**Search among films with (0001) faces for a given surface energy**

Aim: to find which of 13 films with (0001) faces has a surface energy of 0.472 J/m², within 0.070 J/m². The surface energy is calculated with r2SCAN in GPAW, one candidate at a time.

Earlier calculations give the following values of mean nearest-neighbour distance for the candidates.

```
candidate,crystal structure,film,mean nearest-neighbour distance (Å)
La(0001),hcp,6.0 Å,3.5696
Na3Bi(0001),P6_3/mmc,9.6 Å,3.1410
Al(0001),P6_3/mmc,11.6 Å,2.8220
Li(0001),hcp,10.0 Å,3.0263
Zr(0001),P6/mmm,11.4 Å,2.9873
AgAu2(0001),CdI2 type,7.0 Å,2.9046
GaAs(0001),R-3m,13.3 Å,2.4565
Cu(0001),hcp,22.7 Å,2.5358
Te(0001),P3_121,10.0 Å,2.7610
WMo2(0001),CdI2 type,8.2 Å,2.5805
CrSi2(0001),P6_222,10.5 Å,2.3986
LuAl3(0001),P6_3/mmc,6.9 Å,2.7940
Cu3Sn(0001),P6_3/mmc,6.4 Å,2.6287
```

The choice is guided by earlier results for films with (0001) faces: in most of them, a larger mean nearest-neighbour distance is accompanied by a lower surface energy. The first candidate is Na3Bi(0001), and its surface energy comes out at 0.276 J/m². Too low. Moving to a smaller mean nearest-neighbour distance, the search takes Li(0001), whose mean nearest-neighbour distance is 3.0263 Å, and obtains 0.504 J/m². This crystal is therefore the one sought, and no further candidates are examined.